# Selection of a crystal by effective hole mass from crystals that contain nitrogen

An effective hole mass of 0.313 mₑ, to within 0.050 mₑ, is the aim of a search among 9 crystals that contain nitrogen. Candidates are calculated one at a time with r2SCAN in GPAW 26.7.0.

For each candidate, the band gap from earlier calculations is shown in the table.

| candidate | band gap (eV) |
|---|---|
| B6P5N (Cm) | 1.4 |
| YScAlN3 (Cm) | 0.8 |
| ScAl4InN6 (C2/m) | 2.9 |
| CaCN2 (R-3m) | 4.0 |
| Y2ScAl8InN12 (Cm) | 3.3 |
| TaAgN2 (R-3m) | 1.2 |
| YAl3N4 (P3m1) | 2.9 |
| AlIn5N6 (R3) | 0.6 |
| RbN3 (P4/mmm) | 4.3 |

It is known from earlier results for crystals that contain nitrogen that the effective hole mass is mostly larger when the band gap is larger. The search is directed accordingly.

1. The search starts with CaCN2, giving 0.880 mₑ.
2. Since the target has been exceeded, ScAl4InN6 is chosen for its smaller band gap of 2.9 eV, and it gives 0.493 mₑ.
3. Too high a value is obtained, so the search moves to a smaller band gap. For B6P5N, with 1.4 eV, the result is 0.297 mₑ.

The target value of 0.313 mₑ is reached with this crystal, after three runs in total.